Pressure needed for a chosen mean nearest-neighbour distance in La2Ti3ZnO10 (I-4m2)

Question: at which pressure does the mean nearest-neighbour distance of La2Ti3ZnO10 (I-4m2) reach 1.956 Å, within 0.002 Å? We answer this with PET-OMat-S calculations in UPET. Runs can be done at 0, 4, 8 and 12 GPa and nowhere else. Any answer has to come from one of these settings.

The first run, at 0 GPa, gives 1.991 Å. The last result is too high. The relevant physics is that pressure usually brings the atoms closer together. 8 GPa lies on the side this suggests. Its result is 1.967 Å.

A straight line through the last two points hits the target near 11.7 GPa. Running at 12 GPa, the closest setting, gives 1.957 Å. The result falls within the tolerance. The search is done, with three runs in total.